Search over biaxial strain in the (11-20) plane for a chosen band gap of In2S3 (R-3c)

The question here is which biaxial strain in the (11-20) plane brings the band gap of In2S3 (R-3c) to 1.14 eV, within 0.02 eV. I ran HSE06@PBE in GPAW to find it. The geometries come from an earlier relaxation with PBEsol. The available runs cover -1.5, 0, +1.5 and +3 % and nothing in between.

I start at 0 % and get 1.46 eV.

Since the result is too high and one point gives no direction, I add a run at +1.5 %. It gives 1.32 eV.

By a linear estimate from the last two runs, the target lies near +3.4 %. I run the closest available setting, +3 %, and get 1.15 eV.

That is close enough, so no further runs were needed.